## MnAl2FeSn2 (P-4m2): setting the density of states near the Fermi level through the choice of biaxial strain in the (001) plane

The aim was a density of states near the Fermi level of 0.645 states/eV per atom for MnAl2FeSn2 (P-4m2), to within 0.005 states/eV per atom, by adjusting the biaxial strain in the (001) plane. The calculations used PBEsol in VASP 6.6.1. Please keep in mind that only -3.6, -2.4, -1.2 and 0 % can be computed. Intermediate settings are not accessible.

At 0 %, the calculation gives 0.741 states/eV per atom. With the first run at the end of the available range giving a value that is too high, all remaining settings lie on one side of it. Of these, −1.2 % is tried next and gives 0.700 states/eV per atom. A straight line through the last two runs reaches the target at about −2.8 %. The nearest available setting is −2.4 %, which gave 0.668 states/eV per atom. Drawing a straight line through the two most recent points puts the target near −3.3 %, so the next run is at −3.6 %, the closest setting available, and it yields 0.645 states/eV per atom. This lies within the tolerance, so the search ends here.